# Finding a crystal with the right shear modulus among crystals with the Heusler structure

Which of these 14 crystals with the Heusler structure has a shear modulus of 52 GPa, give or take 1 GPa? We go through them one by one, computing the shear modulus with LDA in VASP. Earlier calculations provide the volume per atom for all of the candidates, collected in this table:

```
candidate  volume per atom (Å³)
AgAuPd2                   15.30
Ti2MnCr                   12.60
Al2AuPd                   14.61
LiAlAu2                   14.58
ScInCu2                   15.25
LiIr2Si                   11.82
Li2MgIn                   17.41
Al2CuIr                   13.03
Li2AgSn                   15.67
NaLi2As                   15.42
ZnNi2Ge                   11.43
LiPd2Sn                   14.89
LiGa2Ir                   13.29
LiGa2Rh                   13.06
```

What guides the choice is a trend in earlier results for crystals with the Heusler structure: where the volume per atom is larger, the shear modulus is mostly lower. Our first pick is AgAuPd2. It comes out at 34 GPa. Since that is too low, LiAlAu2, with a smaller volume per atom of 14.58 Å³, is next. Result: 40 GPa. Drawing a straight line through the last two points, the target should sit near a volume per atom of 13.14 Å³. The closest remaining candidate is LiGa2Rh, at 13.06 Å³, which gives 43 GPa. We're below the target, so we pick Al2CuIr, whose volume per atom of 13.03 Å³ is smaller. That gives 52 GPa. That matches the target of 52 GPa, so this is the crystal the search was after.